Which of 11 crystals of three elements has a Fermi velocity of 4.455 ×10⁵ m/s, within 0.200 ×10⁵ m/s? The Fermi velocity is calculated with optB88-vdW in VASP, one candidate at a time. These values rest on structures relaxed earlier with PBEsol. Each candidate's mean atomic mass is known beforehand:

<table>
<tr><th>candidate</th><th>mean atomic mass (u)</th></tr>
<tr><td>Zn2NiPt (Pmmm)</td><td>96.1</td></tr>
<tr><td>GeSn2C (R3m)</td><td>80.5</td></tr>
<tr><td>NbVN2 (P3m1)</td><td>43.0</td></tr>
<tr><td>CrFeP2 (P-3m1)</td><td>42.4</td></tr>
<tr><td>VAlN2 (P-4m2)</td><td>26.5</td></tr>
<tr><td>MnNi2Ge (Heusler)</td><td>61.2</td></tr>
<tr><td>SrZrBi2 (R-3m)</td><td>149.2</td></tr>
<tr><td>VMnB2 (Amm2)</td><td>31.9</td></tr>
<tr><td>Hg2PF (R3m)</td><td>112.8</td></tr>
<tr><td>InCuPd2 (P-6m2)</td><td>97.8</td></tr>
<tr><td>CdSnTe2 (R-3m)</td><td>121.6</td></tr>
</table>

The choice is guided by a trend seen earlier for crystals of three elements. Those with a higher mean atomic mass mostly show a higher Fermi velocity.

The search begins with SrZrBi2, whose Fermi velocity is 5.558 ×10⁵ m/s. Since the value lies above the target, we take CdSnTe2, whose mean atomic mass is lower at 121.6 u. Its result is 6.410 ×10⁵ m/s. The calculation for CdSnTe2 moved away from the target. The mean atomic mass does not decide everything, and the search continues from here. Since the value lies above the target, we take GeSn2C, whose mean atomic mass is lower at 80.5 u. Its result is 4.450 ×10⁵ m/s. That matches the target 4.455 ×10⁵ m/s within the tolerance, and the search ends after three runs.